We sought the biaxial strain in the (010) plane at which the density of AlGa2As2P (Imm2) reaches 4.52 g/cm³, within 0.01 g/cm³, using PBEsol calculations in ABINIT. Runs can be performed at -3, -2, -1 and 0 %, and at no other setting.

The starting point was -1 %, which gave 4.46 g/cm³. So far the result is too low. It is known that stretching a crystal usually lowers its density. The search therefore moves to -3 %. There the value is 4.58 g/cm³. From the last two runs, a linear estimate puts the target at about -2.0 %. The run at the nearest setting, -2 %, yielded 4.52 g/cm³. This meets the tolerance. In total, the search required three runs.